Finding the strain along [010] under uniaxial stress that gives Hf3TiVN5 (Imm2) a target volume per atom

At what strain along [010] under uniaxial stress does the volume per atom of Hf3TiVN5 (Imm2) come to 10.87 Å³, within 0.01 Å³? To find out, we ran PET-MAD-S 1.6 calculations in UPET 0.3.1 at several settings. The calculations can only be carried out at -1, 0, +1 and +2 %, so the answer has to come from among these settings.

Starting from 0 %, the result is 10.72 Å³. Our current value is too low. Physics points the way here: stretching a crystal usually gives it more volume. Following that, we moved to +1 % and obtained 10.79 Å³. From a straight line through the previous two points, the target should lie at roughly +2.1 %. Running at the nearest setting, +2 %, gives 10.86 Å³. With that, the result sits within the tolerance of the target, and the search closes after three runs.